The question is which of 12 crystals of three elements reaches a band gap of 6.7 eV within 0.2 eV. Each candidate gets its own G0W0@PBE calculation in VASP 6.6.1. Before these calculations I relaxed the structures with PBE+D3(BJ). For each candidate the table gives the known mean atomic mass.

```
candidate  structure  mean atomic mass (u)
CrMoO6            Pm                  30.5
WTeSe         P6_3mc                 130.1
LiHO            Cmcm                   8.0
SiPCl           Ima2                  31.5
ZrIN            Pmmn                  77.4
Ga2SeS         P-3m1                  62.6
La2I3Cl3        Amm2                  95.6
BiSbTe3          R3m                 142.7
SnSeS             Cc                  76.6
SiPbS4         P-4m2                  60.6
MoTeSe        P6_3mc                 100.8
SiSeS           P3m1                  46.4
```

The choice is guided by earlier results for crystals of three elements, where a higher mean atomic mass has mostly come with a smaller band gap. The first run, on La2I3Cl3, gives 4.9 eV. That is too low, so I take a crystal with a lower mean atomic mass: SiPbS4, with 60.6 u. It gives 1.3 eV. Against the rule of thumb, SiPbS4 takes the value further from the target. So the mean atomic mass is not the only factor, and the search continues. To bring the value up I go to a lower mean atomic mass: LiHO at 8.0 u gives 6.7 eV. That matches the target of 6.7 eV, so the search ends here after three runs.